**Target mean nearest-neighbour distance for SiGe9 (R3m), varying the strain along [11-20] under uniaxial stress**

Target: a mean nearest-neighbour distance of 2.3970 Å for SiGe9 (R3m), within 0.0008 Å, to be reached by adjusting the strain along [11-20] under uniaxial stress. Runs use LDA in CP2K 2026.2. Runs are possible only at -2, -1, 0, +1 and +2 %.

Run one is at +1 % and gives 2.4049 Å.

Current result too high, and stretching a crystal usually moves its atoms apart, so the search moves to -1 %. Result: 2.3968 Å.

With 2.3968 Å at -1 %, the search ends after two runs.